Calculations with PBEsol, performed with SIESTA 5.4.2, are used to establish at which strain along [0001] under uniaxial stress the density of Sc2AlN3 (P-3m1) comes to 4.33 g/cm³ within 0.01 g/cm³. The settings open to calculation are restricted to -1.6, -0.8, 0, +0.8 and +1.6 %.

At 0 %, the first run yields 4.28 g/cm³. Because the current result is too low and stretching a crystal usually lowers its density, the search proceeds to -1.6 %. The value found there is 4.33 g/cm³. This is within the tolerance, and the search ends.